# Finding the biaxial strain in the (110) plane at which AlBP2 (P-4m2) reaches a target volume per atom

The question addressed here is which biaxial strain in the (110) plane brings the volume per atom of AlBP2 (P-4m2) to 15.54 Å³, to within 0.02 Å³, and it is answered by a series of PBEsol calculations with Quantum ESPRESSO. Only the settings -2.25, -1.5, -0.75 and 0 % are admissible in the runs, which means that the search proceeds over these values alone.

We begin at 0 %, where the calculation yields 15.68 Å³. As the current result is too high and stretching a crystal usually gives it more volume, the search continues on the side this indicates, with -0.75 %. That run gives 15.55 Å³. The result therefore agrees with the target of 15.54 Å³ within the tolerance, and no further runs are needed.